## Minimum direct gap of GeBr4 (P2_1/c) as a function of pressure

Below, the pressure is varied for GeBr4 (P2_1/c) until its minimum direct gap lies within 0.009 eV of 2.611 eV. The calculations were done in VASP 6.6.1 with LDA. Before these calculations, all structures had been relaxed with r2SCAN+D3(BJ). Keep in mind that runs exist for 0, 1, 2 and 3 GPa only.

A first calculation at 0 GPa yields 2.790 eV. The first run was made at an extreme setting, and the result was above the target. Only one side of the range is left to try. With 2 GPa the value is 2.651 eV. From a linear estimate based on the last two runs, the target should lie at about 2.6 GPa. Running at 3 GPa, the closest available setting, gives 2.612 eV. The result lies within the tolerance, and no further runs are needed.